At which biaxial strain in its plane does GaS (single layer) reach a minimum direct gap of 2.775 eV, within 0.060 eV? LDA calculations in SIESTA answer this. Runs are possible only at 0, +1.2, +2.4 and +4.8 %.

Start at 0 %, which gives 3.064 eV.

With the extreme setting the value is too high, which leaves settings on one side only. +1.2 % comes next and gives 2.733 eV.

This lies within the tolerance. Done after two runs.

Exactly 2.775 eV would need about +1.05 %, by interpolation between runs.